The question for TaS2 (single layer) is at which biaxial strain in its plane its minimum optical phonon frequency reaches 215 cm⁻¹, within 1 cm⁻¹. We answer it with PBE calculations in VASP. Only the settings -1, 0, +1 and +2 % are available for runs.

Our first calculation was done at +2 %. It gives 202 cm⁻¹.

The first run already used the setting at the end of the range, and its value came out too low. Only settings on one side remain, so the next run used 0 %, which gave 215 cm⁻¹.

That result falls inside the tolerance, and the search ends after two runs.